Which of 13 crystals that contain hafnium has a band gap of 5.6 eV, within 0.2 eV? To find out, the band gap is calculated with r2SCAN in VASP 6.6.1 for one candidate at a time.

Earlier calculations provide the formation energy of every candidate. These values are collected in the following table.

| candidate | structure | formation energy (eV/atom) |
|---|---|---|
| BaSrHfTiO6 | P4/mmm | -3.591 |
| Zr2HfTiO8 | C222 | -3.676 |
| HfO2 | C2/m | -3.848 |
| HfO2 | Fd-3m | -3.526 |
| HfNF | half-Heusler | -2.710 |
| ZrHf2N2 | R3m | -1.675 |
| Sr3HfTi2O9 | P-3m1 | -3.567 |
| Hf3Ta3Al2C4 | P3m1 | -0.804 |
| Hf2SiSnO8 | Cmm2 | -3.043 |
| Sr2HfRuO6 | I4/m | -2.914 |
| HfTiN2 | P4/mmm | -1.955 |
| HfTi2VSi4 | Pmmm | -0.416 |
| HfNbO4 | P-42_1m | -3.273 |

We know from earlier results that, within crystals that contain hafnium, a higher formation energy usually comes with a smaller band gap, and we let this guide the choice.

1. We begin with Zr2HfTiO8, whose band gap comes out at 3.4 eV.
2. This is too low, so the next candidate should have a lower formation energy. We take HfO2 (C2/m), with a formation energy of -3.848 eV/atom, and obtain 5.5 eV.

The result agrees with the target within the tolerance, so the search ends with this crystal.